This section describes a search for the pressure that brings the elastic constant C13 of Pt2Si (I4/mmm) to 227.77 GPa, within 2.00 GPa. All runs use PBEsol in VASP. Runs can be carried out at 0, 2.5, 5 and 7.5 GPa only.

At 5 GPa, the starting point, the calculation returns 217.24 GPa.

The result lies below the target. To establish which way the value moves, a further run is made at 0 GPa. It yields 193.79 GPa.

From the last two points, a linear estimate puts the target at roughly 7.2 GPa. Using 7.5 GPa, the nearest available setting, the calculation gives 228.97 GPa.

This is sufficiently close to 227.77 GPa, and the search concludes at this point.